The aim is to find, among 9 crystals of four elements, one with a volume per atom of 35.26 Å³, within 0.70 Å³. Candidates are calculated one after another with BLYP+D3 in SIESTA 5.4.2.

The mean atomic mass is already known for every candidate:

```
candidate    structure  mean atomic mass (u)
ZnCdTeSe          Pmm2                 96.09
Rb2Mg2I3Br3      P-6m2                 84.00
AlInCu2Se4         I-4                 73.10
Cd12TeSeS10         P1                 78.17
Cs2Au2I3Cl3       Fmm2                114.68
Cs3Sn2PbI9       P-3m1                132.36
GaIn3Se2S2         R3m                 79.53
Mg2PbTe2Se        Imm2                 98.33
Mg2Zn2SeS3        P3m1                 44.32
```

The search relies on a trend seen in earlier results for crystals of four elements. Those with a higher mean atomic mass mostly have a larger volume per atom.

For a start, GaIn3Se2S2 is taken. Its volume per atom is 28.05 Å³.

Too low. The search moves to a higher mean atomic mass and takes Mg2PbTe2Se (98.33 u). Its result is 35.38 Å³.

That settles it: this is the crystal that was looked for.